We search 11 crystals that contain sodium for a band gap of 2.2 eV. The tolerance is 0.1 eV. Candidates are calculated one after the other with PBE in CP2K. The mean nearest-neighbour distance of the candidates, from earlier calculations, is listed below.

```json
[
  {"candidate": "K2Na2Pb2PN3", "structure": "Fmm2", "mean nearest-neighbour distance (Å)": 2.52},
  {"candidate": "Na3ScAs2", "structure": "Cmmm", "mean nearest-neighbour distance (Å)": 2.80},
  {"candidate": "NaLiV2O6", "structure": "C2/c", "mean nearest-neighbour distance (Å)": 1.80},
  {"candidate": "Cs2NaPb3I9", "structure": "P-3m1", "mean nearest-neighbour distance (Å)": 3.43},
  {"candidate": "NaLuPd6O8", "structure": "Pm-3", "mean nearest-neighbour distance (Å)": 2.12},
  {"candidate": "NaGaBiI", "structure": "P6_3mc", "mean nearest-neighbour distance (Å)": 2.94},
  {"candidate": "Na2Li2SO", "structure": "R-3m", "mean nearest-neighbour distance (Å)": 2.40},
  {"candidate": "CsNa2BO3", "structure": "Pmmn", "mean nearest-neighbour distance (Å)": 1.92},
  {"candidate": "K3NaCr2O8", "structure": "P-3m1", "mean nearest-neighbour distance (Å)": 1.94},
  {"candidate": "NaLuS2", "structure": "R-3m", "mean nearest-neighbour distance (Å)": 2.75},
  {"candidate": "NaLaSn2O6", "structure": "C2/m", "mean nearest-neighbour distance (Å)": 2.08}
]
```

Earlier results for crystals that contain sodium show that a larger mean nearest-neighbour distance mostly goes with a smaller band gap. This guides the choice.

First, NaLiV2O6: the band gap is 3.0 eV. Since the value is too high, we try NaLuPd6O8. Its mean nearest-neighbour distance of 2.12 Å is larger. The result is 0.0 eV. By a straight line through the last two points, the target lies near a mean nearest-neighbour distance of 1.89 Å. We take CsNa2BO3, with 1.92 Å, and obtain 3.1 eV. A straight line gives about 1.98 Å for the mean nearest-neighbour distance. Among the remaining crystals, K3NaCr2O8 (1.94 Å) is nearest. The result is 2.8 eV. Too high, so a crystal with a larger mean nearest-neighbour distance is tried: NaLaSn2O6, at 2.08 Å, which gives 2.2 eV. This crystal matches the target of 2.2 eV. No further candidates are needed.